**Finding the biaxial strain in the (10-10) plane that sets the volume per atom of ZrTiN2 (P-6m2)**

For ZrTiN2 (P-6m2), the biaxial strain in the (10-10) plane is adjusted until the volume per atom comes to 10.656 Å³, within 0.020 Å³. The volume per atom is calculated with LDA in VASP 6.6.1. Runs are available only at 0, +1, +2 and +3 %.

The search starts at 0 %. The result is 10.370 Å³. So far the result is too low. Because stretching a crystal usually gives it more volume, the search moved to +2 %. That run gave 10.669 Å³. The search finished after two runs. The last result is within the tolerance.